At which biaxial strain in the (10-10) plane does the strain normal to the plane of Ti4AlCdC2 (P-6m2) reach -0.403 %, within 0.070 %? I answer this with PBEsol calculations in VASP. Runs are possible at -1.6, -0.8, +0.8 and +1.6 %, and at no settings outside this list.

My first run is at -1.6 % and gives 0.774 %. The value so far is too high. Since a crystal that is stretched in a plane usually gets thinner across it, I moved to +0.8 %, which gave -0.378 %. The search is complete after two runs, as the result falls within the tolerance.